Solving for share of Se replaced by Te: the lattice parameter b of Zn5Se2S3 (C2)

The task: find the share of Se replaced by Te at which Zn5Se2S3 (C2) has a lattice parameter b of 5.55 Å, to within 0.01 Å. We compute with PBEsol in the unnamed code. The set of possible settings consists of 0, 25, 50, 75 and 100 % and nothing in between.

We start at 25 % and obtain 5.51 Å.

The result lies below the target. To find the direction, we run at 0 %, which yields 5.47 Å.

The last two runs, joined by a straight line, reach the target near 50 %. The run at 50 %, the nearest setting, returns 5.55 Å.

That is close enough to the target 5.55 Å, and the search ends. It takes three runs in total.